For LiHgP (half-Heusler), the biaxial strain in the (111) plane that brings the density to 6.549 g/cm³ within 0.010 g/cm³ was sought through calculations with PBE in GPAW 26.7.0. Results can be obtained at 0, +1, +2 and +3 %, and at no other settings.

A first run was made at 0 % and gave 6.739 g/cm³. Because stretching a crystal usually lowers its density, a value that is too high indicates on which side the next setting should lie. Accordingly, +2 % was tried, with a result of 6.551 g/cm³. This lies within the tolerance, and the search was ended after two runs.